The target is a band gap of 0.725 eV for MoSeS (Cm), within 0.007 eV, and the variable to adjust is the biaxial strain in the (100) plane. Each run was a calculation with PBE+D3(BJ) in VASP 6.6.1. Only a fixed set of settings was available for the calculations, namely -3.6, -2.4, -1.2 and 0 %, so the answer has to be one of these.

I started at -2.4 %, which gives 0.810 eV. Since this is too high and a single run gives no direction, a second run followed at -3.6 %, giving 0.861 eV. A linear estimate based on the last two runs gives about -0.4 %. The nearest available setting is 0 %, and there the result is 0.723 eV. This is within the tolerance, so the search ended here.